The question is which of 13 crystals that contain oxygen has a volume per atom of 11.4 Å³, to within 0.2 Å³. The volume per atom is calculated for one candidate at a time with LDA in CP2K. For guidance, the known mean atomic mass of each candidate:

| candidate | structure | mean atomic mass (u) |
|---|---|---|
| NaBiO2 | P6_3/mmc | 66 |
| MgGaInO4 | Imma | 39 |
| MgTiO3 | Pnma | 24 |
| KBiO3 | cubic perovskite | 59 |
| La2MgTiO6 | P2_1/c | 45 |
| Ti2CdSnO6 | R3 | 42 |
| LaH3O3 | P6_3/m | 27 |
| Co2CuBiO4 | C2/m | 57 |
| ZnSeO4 | I4_1/a | 35 |
| BiOF | Fddd | 81 |
| GaIn3O6 | R3 | 51 |
| LaYV2O8 | I-4 | 38 |
| Na3InCo2O6 | C2/m | 33 |

Earlier results for crystals that contain oxygen show that those with a higher mean atomic mass mostly have a larger volume per atom, which guides the choice here. A first run on La2MgTiO6 returns a volume per atom of 11.8 Å³. Too high. Moving to a lower mean atomic mass, we try Ti2CdSnO6 (42 u), which gives 12.1 Å³. Ti2CdSnO6 went the wrong way, contrary to the rule of thumb. Clearly mean atomic mass does not settle the matter on its own, and we carry on. Since that is too high, LaYV2O8 is run next for its lower mean atomic mass (38 u). It gives 12.1 Å³. That is too high, so a crystal with a lower mean atomic mass is next: Na3InCo2O6, whose mean atomic mass is 33 u. It gives 9.9 Å³. Linear estimate from the last two results: a mean atomic mass of about 36 u. The closest remaining candidate is ZnSeO4, at 35 u, which gives 11.4 Å³. This crystal is the one sought, and the search ends.